Using the chgnet package with CHGNet 0.3.0, longitudinal speed of sound is calculated candidate by candidate to find which of 15 crystals of space group C2/m reaches 5.29 km/s within 0.20 km/s. Earlier calculations give the mean nearest-neighbour distance of each candidate, as listed below.

| candidate | mean nearest-neighbour distance (Å) |
|---|---|
| Lu2Si2O7 | 1.7436 |
| Sr4MnCuO6 | 2.1355 |
| Na2CoSnO4 | 2.1866 |
| Li2TiCoO4 | 2.0306 |
| Al3WMo2O12 | 1.9367 |
| TaV3O8 | 1.9558 |
| Sc2Si2O7 | 1.7230 |
| Al2O3 | 1.8028 |
| CaFeBrO2 | 2.2443 |
| Mn4ZnO8 | 1.9880 |
| Y2Si2O7 | 1.7576 |
| Na2FeCoF6 | 2.1237 |
| ZrTi2NbO8 | 2.0147 |
| Er2Si2O7 | 1.7517 |
| Ti2NbVO8 | 1.9864 |

Guided by earlier results for crystals of space group C2/m, in which a larger mean nearest-neighbour distance mostly accompanies a lower longitudinal speed of sound, the search picks candidates accordingly.

Starting with Al2O3 yields 8.68 km/s.

A larger mean nearest-neighbour distance is needed, and Na2CoSnO4 (2.1866 Å) is calculated next, returning 4.59 km/s.

A straight line through the last two results puts the target at a mean nearest-neighbour distance of about 2.1209 Å. Closest among those left is Na2FeCoF6 (2.1237 Å), which gives 3.76 km/s.

With Na2FeCoF6, the rule of thumb based on mean nearest-neighbour distance fails, and the result moves away from the target. The search continues. Next is Al3WMo2O12, whose mean nearest-neighbour distance of 1.9367 Å is smaller. Its result is 6.53 km/s.

The linear estimate for mean nearest-neighbour distance is about 2.0204 Å. Of the remaining candidates, ZrTi2NbO8 (2.0147 Å) is nearest and returns 7.18 km/s.

Against expectation, ZrTi2NbO8 moves the result away from the target, so more than mean nearest-neighbour distance is at work. The search proceeds. Next is Li2TiCoO4, whose mean nearest-neighbour distance of 2.0306 Å is larger. Its result is 5.48 km/s.

With this, the crystal sought is found after six runs.